**The strain along [0001] under uniaxial stress that gives AlN (wurtzite) a chosen transverse strain**

This entry records a search for the strain along [0001] under uniaxial stress at which AlN (wurtzite) attains a transverse strain of 0.188 % to within 0.040 %, using PET-OMAD-S in UPET. For this question the available runs cover -2, -1, +1 and +2 % only.

The first run, at -2 %, gives 0.450 %. So far the result is too high. It is known that a crystal that is stretched in one direction usually shrinks across it, so +1 % is the natural next step, and it gives -0.174 %. A straight line through the last two runs reaches the target at about -0.7 %. The nearest available setting is -1 %, which gives 0.209 %. With this the result falls inside the tolerance, so no further runs are needed.